The aim is to find the biaxial strain in the (0001) plane at which HfNbO4 (R-3m) has a density of states near the Fermi level of 0.74 states/eV per atom to within 0.01 states/eV per atom, using PBEsol in VASP. The settings open to us are limited to -3, -2, -1 and 0 %.

Starting at 0 %, we obtain 0.96 states/eV per atom. Starting from an extreme setting gave a value above the target. That leaves only the settings on one side, and -2 % comes next, at 0.82 states/eV per atom. The last two points, joined by a straight line, meet the target at about -3.1 %. We used -3 %, the nearest setting, which gives 0.74 states/eV per atom. This is close enough to 0.74 states/eV per atom, and the search ends after three runs.